The task is to find the share of K replaced by Rb at which the volume per atom of KF (rock salt) reaches 18.517 Å³, within 0.200 Å³. We answer this with rSCAN calculations in GPAW. Calculations are limited to this set: 0, 25, 50, 75 and 100 %.

We start at 100 % and get 22.077 Å³. The first run used the setting at one end of the range, and its result was already too high. That leaves only the settings on one side, so the next run uses 50 %, which gives 20.442 Å³.

The last step went the right way but not far enough, so we go further, to 0 %. That gives 18.495 Å³. That falls within the tolerance, so the search is finished.